**Biaxial strain in the (0001) plane needed for a given volume per atom of Al4C3 (R-3m)**

Which biaxial strain in the (0001) plane gives Al4C3 (R-3m) a volume per atom of 11.3 Å³, within 0.1 Å³? Runs with LDA in CP2K are used to find it. Runs are available only at -1.5, 0, +1.5 and +3 %.

At 0 %, the first run gives 11.1 Å³. The last result was too low. The next setting was chosen on the side indicated by a known effect. That effect is that stretching a crystal usually gives it more volume. With +1.5 %, the value is 11.3 Å³. The search finished after two runs. The last result is within the tolerance.